### Selecting from crystals that contain calcium by band gap

Which of 12 crystals that contain calcium has a band gap of 3.36 eV, within 0.20 eV? The band gap is calculated for one candidate at a time with LDA in VASP. Before these calculations, all structures had been relaxed with PBE+D3(BJ).

The mean atomic mass, already known, is listed for each candidate below.

```json
[
  {"candidate": "Ca2SnPbF8", "structure": "P4mm", "mean atomic mass (u)": 46.5},
  {"candidate": "CaCdCl4", "structure": "C2/m", "mean atomic mass (u)": 49.0},
  {"candidate": "CaBiS2F", "structure": "P4/nmm", "mean atomic mass (u)": 66.4},
  {"candidate": "CaMgCl4", "structure": "P2/m", "mean atomic mass (u)": 34.4},
  {"candidate": "CaSe3N", "structure": "R-3", "mean atomic mass (u)": 58.2},
  {"candidate": "Ca2CdSnCl8", "structure": "P4mm", "mean atomic mass (u)": 49.6},
  {"candidate": "CaAsTe3", "structure": "R-3", "mean atomic mass (u)": 99.6},
  {"candidate": "SrCa2SnF8", "structure": "P4mm", "mean atomic mass (u)": 36.5},
  {"candidate": "CaGeF4", "structure": "P4/nmm", "mean atomic mass (u)": 31.4},
  {"candidate": "CaPbF4", "structure": "P4/nmm", "mean atomic mass (u)": 53.9},
  {"candidate": "CaCdI4", "structure": "C2/m", "mean atomic mass (u)": 110.0},
  {"candidate": "CaTe3N", "structure": "R-3", "mean atomic mass (u)": 87.4}
]
```

Guiding the choice is a trend seen in earlier results for crystals that contain calcium: a higher mean atomic mass mostly goes with a smaller band gap. A first calculation, for SrCa2SnF8, yields a band gap of 3.63 eV. Too high. Moving to a higher mean atomic mass, the next choice is Ca2SnPbF8 (46.5 u), which yields 3.23 eV. The target of 3.36 eV is met within the tolerance by this crystal, and no further candidates are needed.